## Finding a target Debye temperature among crystals of two elements

The task is to find, among 15 crystals of two elements, one whose Debye temperature is 224.3 K within 20.0 K. The Debye temperature comes from PET-OMat-S+D3(BJ) calculations in UPET, run for one candidate at a time. Here is the mean atomic mass for all candidates, which was known beforehand.

```
candidate     structure  mean atomic mass (u)
CaH2           fluorite                 14.03
GaN            wurtzite                 41.87
Bi3Sb5              R3m                154.47
GaAs        zinc blende                 72.32
AlP         zinc blende                 28.98
AlSb        zinc blende                 74.37
GaF3               R-3c                 31.68
Ga2Te5             I4/m                111.06
Ge3N4             I-43d                 39.13
InAs        zinc blende                 94.87
SrH2           fluorite                 29.88
CdS            wurtzite                 72.23
K2Se       antifluorite                 52.39
InSb           wurtzite                118.29
AlAs        zinc blende                 50.95
```

Among crystals of two elements, a higher mean atomic mass has mostly gone with a lower Debye temperature in earlier results, so the next candidate is chosen accordingly. I started with Ge3N4 and got a Debye temperature of 607.0 K. Too high. The next candidate is InSb, whose mean atomic mass is higher at 118.29 u, and it gives 175.7 K. A linear estimate from the last two points places the target near a mean atomic mass of 109.37 u. The nearest candidate left is Ga2Te5 (111.06 u), which gives 189.2 K. Since the value falls short, a candidate with a lower mean atomic mass comes next. That is InAs (94.87 u), which gives 234.8 K. This is close enough to 224.3 K, and the search ends here after four runs.